The aim is to find, among 17 crystals of space group Pm-3m, one whose shear modulus equals 108 GPa within 7 GPa. Candidates are calculated one at a time with PBEsol, using VASP. Earlier calculations give the mean nearest-neighbour distance for every candidate, as listed in the following table.

| candidate | mean nearest-neighbour distance (Å) |
|---|---|
| Ti3CdC | 2.27 |
| Ca3CdO4 | 2.38 |
| La3AlP | 2.98 |
| Mg3BiH3 | 2.64 |
| SrPb3S4 | 2.96 |
| HgPb3S4 | 2.90 |
| CeIr3B | 2.29 |
| Sc3GeSn | 2.68 |
| Sr3CaS4 | 2.95 |
| Mg3AsH3 | 2.45 |
| V4C3N | 2.05 |
| CaB6 | 1.86 |
| SnPb3Te4 | 3.20 |
| Mg8Si3Sn | 2.77 |
| Ca3GeN | 2.58 |
| Nb4C3N | 2.22 |
| Na8Se3O | 2.68 |

The choice of candidates follows a trend from earlier results for crystals of space group Pm-3m: a larger mean nearest-neighbour distance mostly comes with a lower shear modulus.

The first candidate is La3AlP, with a calculated shear modulus of 29 GPa. Since the result falls short of the target, the next candidate has a smaller mean nearest-neighbour distance. This is Mg3AsH3 (2.45 Å), which gives 35 GPa. The value is too low. We therefore turn to V4C3N, whose mean nearest-neighbour distance is smaller at 2.05 Å, and obtain 219 GPa. The linear estimate from the last two results places the target near a mean nearest-neighbour distance of 2.29 Å. The closest remaining candidate is CeIr3B, at 2.29 Å, which yields 60 GPa. Drawing a straight line through the last two points gives a mean nearest-neighbour distance of about 2.22 Å for the target. Nb4C3N, with 2.22 Å, is the nearest of those left and gives 209 GPa. Being above the target, the result calls for a larger mean nearest-neighbour distance. The next candidate, Ti3CdC at 2.27 Å, gives 109 GPa. This crystal is therefore the one sought, found after six runs.